Which of the crystals that contain phosphorus reaches a chosen band gap

We look among 11 crystals that contain phosphorus for one whose band gap equals 6.32 eV to within 0.05 eV. Each candidate in turn receives a PBE0 calculation in VASP. Before these calculations, we relax the crystal structures with PBE.

Before any calculation, we have the mean atomic mass of every candidate, as follows.

| candidate | structure | mean atomic mass (u) |
|---|---|---|
| SrPbPI | Pmm2 | 113 |
| Al3AsP2 | I-4m2 | 36 |
| GaInP2 | Cm | 62 |
| KBa2PCl2 | P-6m2 | 69 |
| AlBP2 | Cm | 25 |
| Ba3CdP2O | P4/mmm | 86 |
| RbBa2PCl2 | P-6m2 | 77 |
| In4AsP3 | Pm | 78 |
| AlGaSbP | Pm | 62 |
| Al4SbAsP2 | Pmm2 | 46 |
| Zn2P2O7 | C2/m | 28 |

The choice of the next candidate follows a trend seen in earlier results for crystals that contain phosphorus: a higher mean atomic mass mostly comes with a smaller band gap.

1. The first candidate is KBa2PCl2, and its band gap comes out as 2.72 eV.
2. The value lies below the target. We therefore choose Zn2P2O7, with a lower mean atomic mass of 28 u, and obtain 6.34 eV.

The crystal therefore satisfies the condition, and the search stops here.